## Mean nearest-neighbour distance of CoPt3Si3Ge (Pm) as a function of biaxial strain in the (010) plane

Calculations with MACE-MPA-0 in MACE were used to determine the biaxial strain in the (010) plane at which the mean nearest-neighbour distance of CoPt3Si3Ge (Pm) reaches 2.375 Å, within 0.001 Å. No settings other than -2.4, -1.6, -0.8 and 0 % were considered in the calculations.

The first run, at -2.4 %, gives 2.367 Å. The next run used -0.8 %, which gave 2.372 Å. This setting was chosen on the side indicated by physics, since stretching a crystal usually moves its atoms apart and the preceding value was too low.

The target is estimated at about +0.16 % by a straight line through the two latest runs. The nearest setting that can be used is 0 %, and it gives 2.375 Å. The target 2.375 Å is thereby reached within the tolerance, and no further runs were made.